## How I found the pressure for a chosen minimum direct gap in AlAs (zinc blende)

At what pressure does AlAs (zinc blende) reach a minimum direct gap of 2.94 eV, within 0.02 eV? I worked it out with G0W0@PBE calculations in ABINIT 10.8.3. The crystal structures come from a prior PBE relaxation. Runs are only possible at 0, 1, 2 and 4 GPa, so I'll stick to those.

First I tried 0 GPa. That gives 2.47 eV. A run at one limit of the range gave a value that is too low. The search can only move inward from there. Next comes 1 GPa, with a result of 2.60 eV. A straight line through the last two runs reaches the target at about 3.6 GPa. The nearest setting I can use is 4 GPa, which gives 2.93 eV. This is close enough to 2.94 eV, so no further runs were needed.